Search for CuPt3 (Cu3Au type): at what shear strain between [110] and [001] is the mean nearest-neighbour distance equal to 2.7294 Å, within 0.0020 Å? Each run is a PBE calculation in VASP 6.6.1. Runs are available only at 0, +1.2, +2.4 and +3.6 %.

Starting at 0 % gives 2.7537 Å. First run: extreme setting, value too high. Remaining settings lie on one side. Run at +1.2 % gives 2.7420 Å. A linear estimate from the last two runs puts the target at about +2.5 %. The next run is at +2.4 %, the nearest setting. Result: 2.7303 Å. This meets the target of 2.7294 Å. No further runs.